For Al2GaN3 (P3m1) we are looking for the biaxial strain in the (10-10) plane that gives a density of 4.30 g/cm³, with a tolerance of 0.01 g/cm³. The calculations use PBEsol in VASP 6.6.1. The settings we can run are -0.75, 0, +0.75 and +1.5 %, and those are the only ones available to us.

A first run at 0 % gives 4.26 g/cm³.

Here the physics tells us where to go: stretching a crystal usually lowers its density. Our value is too low, so we step to -0.75 % and get 4.30 g/cm³.

This result is close enough to the target of 4.30 g/cm³, which ends the search.